# A wanted maximum atomic spin moment sought among crystals of space group R-3m

Which of 8 crystals of space group R-3m has a maximum atomic spin moment of 0.41 μB, within 0.06 μB, is determined with LDA in Quantum ESPRESSO 7.5, the maximum atomic spin moment being calculated for one candidate at a time. The table below lists the density of states near the Fermi level of the candidates as known from earlier calculations.

```
candidate  DOS within 0.2 eV of the Fermi level (states/eV per atom)
NiPd                                                           1.584
Al2Fe4Co                                                       0.803
MnW3                                                           0.806
CoIr                                                           1.330
Ga2Fe4Co                                                       0.829
In2Fe4Co                                                       0.675
Fe2Ni3                                                         1.642
MnCdTeSe                                                       0.473
```

For crystals of space group R-3m, a higher density of states near the Fermi level has mostly been found together with a smaller maximum atomic spin moment. The next candidate is chosen on this basis. For Al2Fe4Co, taken first, the maximum atomic spin moment is found to be 1.99 μB. As the value is too high, Fe2Ni3 is calculated next, its density of states near the Fermi level being higher at 1.642 states/eV per atom. The result is 0.42 μB. The target is met by this crystal, so no further candidates are examined.